Which of 9 crystals of space group Immm has a maximum zone-centre phonon frequency without LO shift of 520 cm⁻¹, within 20 cm⁻¹? To find out, I calculated the maximum zone-centre phonon frequency without LO shift for one candidate at a time. I used PBE in VASP 6.6.1. The next table shows one value per candidate. It is the bulk modulus, taken from earlier calculations.

| candidate | bulk modulus (GPa) |
|---|---|
| Sc4InN5 | 190.29 |
| Zr2HfN3 | 255.04 |
| Y2Sc3N5 | 177.73 |
| Cs3BrCl2 | 11.60 |
| Na3BrCl2 | 22.57 |
| SiGeSn2O8 | 203.26 |
| Lu2InN3 | 171.07 |
| Zr3GeO8 | 191.97 |
| MgPb2SeS2 | 54.44 |

We use a trend to guide the search. For crystals of space group Immm, earlier results link a higher bulk modulus to a higher maximum zone-centre phonon frequency without LO shift in most cases.

The first crystal to be calculated is Zr3GeO8. It gives 764 cm⁻¹. The last result is above the target. So I looked for a lower bulk modulus. MgPb2SeS2 has a bulk modulus of 54.44 GPa and gives 207 cm⁻¹. This result is too low. So the next candidate should have a higher bulk modulus. I chose Lu2InN3, with a bulk modulus of 171.07 GPa. It gives 519 cm⁻¹. The target of 520 cm⁻¹ is met within the tolerance. The search over crystals took three runs.